To find the pressure at which Au (fcc) has a volume per atom of 16.190 Å³ (within 0.070 Å³), calculations were run with PBE+D3(BJ) using GPAW. Within this data set, results can only be looked up at 0, 4, 8, 12 and 16 GPa.

The first run, at 0 GPa, gives 17.496 Å³. The value so far is too high. Since pressure lowers the volume per atom, the next run uses 4 GPa, which gives 17.096 Å³.

Drawing a straight line through the last two results puts the target near 13.1 GPa. The closest setting that can be used is 12 GPa, and it gives 16.450 Å³. From a straight line through the last two points, the target lies at about 15.2 GPa. The run at 16 GPa, which is closest to that, gives 16.180 Å³. Since this falls within the tolerance, the search is complete.